Search for a target band gap among crystals of space group P3m1 that contain sulfur

The aim is to find, among 14 crystals of space group P3m1 that contain sulfur, one with a band gap of 0.91 eV to within 0.06 eV. Candidates are calculated one after another using LDA in FLEUR. Structural relaxation preceded the calculations and was carried out with r2SCAN. Known values of the mean atomic mass for all candidates appear in the table below.

```
candidate     mean atomic mass (u)
Zn2BeSeS2                       47
Hg4Se3S                        134
Pb3TeSeS                       143
Ge3TeSeS                        76
Zn2CdS3                         57
Zn2CdHgSe2S2                    83
Cd4Se3S                         90
Zn5CdS6                         53
Cd5HgTe3S3                     103
AlAgS2                          50
Zn2SeS                          60
MgZn2SeS2                       50
ZnCdSeS                         72
Mg3CdTeS3                       51
```

Guided by earlier results for crystals of space group P3m1 that contain sulfur, in which a higher mean atomic mass mostly came with a smaller band gap, the search picks its candidates accordingly.

First in line is Cd5HgTe3S3. Its calculated band gap is 0.00 eV. Too low a result leads to Zn2CdS3, a candidate with a lower mean atomic mass (57 u). The calculation gives 1.20 eV. From a straight line through the two latest points, a mean atomic mass of about 68 u is expected to meet the target. Next comes ZnCdSeS, whose mean atomic mass of 72 u is the closest available, with a result of 0.91 eV. Since its value falls within the tolerance, this crystal is the one sought.